# Selecting from crystals of three elements by refractive index

Among 8 crystals of three elements, we look for a refractive index of 2.41, to within 0.04, running PBE+D4 in VASP for one candidate after another. Geometries come from an earlier relaxation with PBE.

Listed below is the band gap for each candidate, taken from earlier calculations.

| candidate | band gap (eV) |
|---|---|
| BaClF (P4/nmm) | 5.449 |
| Be2SeS (P-4m2) | 2.518 |
| Be4SeS3 (P-43m) | 2.662 |
| CaMgH4 (P2_1/m) | 2.354 |
| AsH4F (P6_3mc) | 4.936 |
| Be4Se3S (P-43m) | 2.594 |
| SrClF (P4/nmm) | 5.949 |
| H4NF (P6_3mc) | 5.944 |

Among crystals of three elements, earlier results show that a larger band gap mostly goes with a lower refractive index, and the choice follows this.

The first candidate is Be4SeS3, and its refractive index comes out as 2.34. Below target, so the search moves to a smaller band gap: Be2SeS at 2.518 eV gives 2.38. This crystal is the one sought, matching 2.41. The search ends after two runs.